The task is to identify which of 12 crystals of two elements has a Debye temperature of 331.52 K, within 9.00 K. The Debye temperature is calculated for one candidate at a time with PET-OMAD-S in UPET. For each candidate, the mean nearest-neighbour distance is already known from previous calculations and is listed below.

| candidate | structure | mean nearest-neighbour distance (Å) |
|---|---|---|
| Si3Sn | Fmm2 | 2.4172 |
| SnS | rock salt | 2.8696 |
| TaNb | P4/mmm | 2.8357 |
| Al3Ir | P-6m2 | 2.6206 |
| CuIr3 | P-6m2 | 2.6500 |
| PbBr2 | Pnma | 2.9761 |
| AgBr | zinc blende | 2.6588 |
| PtPb | NiAs type | 2.7883 |
| CoBi | NiAs type | 2.6379 |
| Nb2W3 | I4/mmm | 2.7553 |
| SiSn3 | P-4m2 | 2.6721 |
| CdAu | Pmma | 2.9017 |

Previous results for crystals of two elements suggest that a larger mean nearest-neighbour distance is mostly accompanied by a lower Debye temperature. The next candidate is chosen on this basis.

The first candidate is PtPb, whose Debye temperature comes out as 144.42 K.

The result lies below the target, so Si3Sn is taken next because of its smaller mean nearest-neighbour distance of 2.4172 Å. It gives 336.43 K.

This is the crystal in question, and no further candidates are examined.